For NbN (rock salt), the change in volume per atom depends on the pressure. The aim is a change in volume per atom of −2.96 %, within 0.10 %. We calculate it with r2SCAN in VASP 6.6.1. Calculations are available only at the following settings: 2.5, 5, 7.5 and 10 GPa.

The first setting is 2.5 GPa. It gives −0.77 %. The value from the first run is too high. That run used the outermost setting, so nothing lies further in that direction. We therefore turn to 7.5 GPa, and obtain −2.22 %. The last two runs define a straight line. It meets the target at roughly 10.1 GPa. The closest setting available is 10 GPa, with a result of −2.90 %. This is within the tolerance. No further run is needed.